## On the share of Mo replaced by Ta required for a given lattice parameter c of WMo3N4 (P-6m2)

This section seeks the share of Mo replaced by Ta that brings the lattice parameter c of WMo3N4 (P-6m2) to 2.872 Å within 0.001 Å, using a series of rMS-RPBEl calculations in VASP 6.6.1. The set of settings at which calculations were possible is limited to 0, 33.3, 66.7 and 100 %.

At 100 %, the initial run yields 2.878 Å. A value that is too high at an extreme setting leaves only one direction open. Accordingly, 66.7 % was examined next, and it gave 2.875 Å.

Drawing a straight line through the two most recent results suggests about 33 %. The run is therefore made at 33.3 %, the nearest available setting, and yields 2.871 Å. With this result inside the tolerance, the search is complete after three runs.